Reaching a target band gap for InSe (single layer) by adjusting the strain along a shortest lattice vector under uniaxial stress

Here is our question. At which strain along a shortest lattice vector under uniaxial stress does the band gap of InSe (single layer) reach 2.57 eV, within 0.01 eV? We answer it with GLLB-SC calculations in GPAW 26.7.0. The structures used here were not relaxed with the same method. They were relaxed beforehand with r2SCAN. Keep in mind that only a few settings are available. They are -0.8, 0, +0.8 and +1.6 %.

At 0 %, the first calculation yields 2.65 eV. We are too high. A single run cannot show the right direction. The second run, at +1.6 %, gives 2.50 eV. Draw a straight line through the last two runs. It reaches the target at about +0.85 %. The nearest available setting is +0.8 %, which gives 2.57 eV. This value lies within the tolerance. The search ends after three runs.

The table below lists every run described above, in the order in which it was made.

```
strain (%),band gap (eV)
0,2.65
1.6,2.50
0.8,2.57
```